## Crystals that contain zirconium screened by bulk modulus

We look for a bulk modulus of 202.18 GPa, within 6.00 GPa, among 11 crystals that contain zirconium. The bulk modulus is calculated with PET-OMAD-S in UPET 0.3.1, one candidate at a time.

Earlier calculations give the formation energy of each candidate. Here they are.

<table>
<tr><th>candidate</th><th>formation energy (eV/atom)</th></tr>
<tr><td>ZrTiSiGe (Pmmm)</td><td>−0.5843</td></tr>
<tr><td>Zr2V2ReW (C2/m)</td><td>−0.2054</td></tr>
<tr><td>Zr4As3N (Pm-3m)</td><td>−1.0092</td></tr>
<tr><td>MgZrH6 (R-3m)</td><td>−0.2783</td></tr>
<tr><td>ZrTi4N5 (R-3m)</td><td>−1.9383</td></tr>
<tr><td>Zr3Hf2C5 (R-3m)</td><td>−0.9637</td></tr>
<tr><td>Zr2Hf3C2N3 (Cm)</td><td>−1.6346</td></tr>
<tr><td>ZrHfWC3 (P3m1)</td><td>−0.6723</td></tr>
<tr><td>Zr2HfSi3N8 (P1)</td><td>−1.2523</td></tr>
<tr><td>Zr2HfNbN4 (Cmmm)</td><td>−1.7694</td></tr>
<tr><td>Zr4AsN3 (Pm-3m)</td><td>−1.3012</td></tr>
</table>

Earlier results give us a rule of thumb for crystals that contain zirconium. When the formation energy is higher, the bulk modulus is mostly lower. This guides which candidate we try. The first candidate is Zr2HfNbN4. Its bulk modulus comes out as 259.27 GPa. We are above the target. So we look for a higher formation energy. Zr2HfSi3N8, at −1.2523 eV/atom, gives 149.68 GPa. Using a straight line through the last two results, we aim for a formation energy near −1.5000 eV/atom. The best match left is Zr2Hf3C2N3, at −1.6346 eV/atom. It gives 236.70 GPa. The linear estimate from the last two results is a formation energy of about −1.4829 eV/atom. Zr4AsN3, at −1.3012 eV/atom, is the nearest one left. Its result is 189.47 GPa. So far the results point to a window. The wanted crystal should have its formation energy between −1.6346 eV/atom and −1.3012 eV/atom. That follows from the data and from the rule we searched by. But no untried candidate sits in that window, so the search closes empty. Closest so far: Zr4AsN3, with 189.47 GPa.